Using PBE+D3(BJ) in GPAW, the electron affinity is calculated for one candidate after another, in order to find which of 14 films that contain aluminium reaches 3.894 eV within 0.040 eV. The structures entering these calculations were taken from an earlier relaxation with PBE.

Earlier calculations give the following values of band gap for the candidates.

| candidate | crystal structure | film | band gap (eV) |
|---|---|---|---|
| Al3As2P(11-20) | P3m1 | 4.0 Å | 2.053 |
| Al3GaAs3P(010) | Cm | 10.0 Å | 0.864 |
| Al5B5Sb2N8(11-20) | – | 7 Å, Sb at the surface | 1.073 |
| AlInP2(11-20) | R3m | 4.0 Å | 2.082 |
| AlInO3(001) | C2/m | 17.6 Å | 0.868 |
| AlGaBiSb(11-20) | – | 9 Å, Bi at the surface | 0.592 |
| AlGa2Sb2As(100) | Imm2 | 8.6 Å | 0.520 |
| Al2GaP3(010) | Cc | 11.7 Å | 1.232 |
| Al4SbAsP2(010) | Cm | 10.1 Å | 0.704 |
| AlSb(110) | zinc blende | 13.2 Å | 0.717 |
| AlGaSbAs(11-20) | P3m1 | 10.6 Å | 0.982 |
| AlGa2SbAs2(11-20) | P3m1 | 6.3 Å | 0.281 |
| Al3AsN2(100) | Imm2 | 6.6 Å | 1.808 |
| Al2Ga2BiSb2As(11-20) | – | 9 Å, As at the surface | 0.699 |

Among films that contain aluminium, the electron affinity has in earlier results mostly fallen as the band gap rises, and the search is guided accordingly.

Starting with Al3As2P(11-20), the calculated electron affinity is 3.715 eV. To raise the result, the search moves to a smaller band gap: Al3AsN2(100), with 1.808 eV, gives 3.402 eV. The result for Al3AsN2(100) moved away from the target, contrary to the rule of thumb. The band gap is therefore not all that determines the result. The search continues. Since the value is too low, a candidate with a smaller band gap is chosen, namely Al5B5Sb2N8(11-20) (1.073 eV). The calculation gives 3.869 eV. This lies within the tolerance, and the crystal is accordingly the one sought.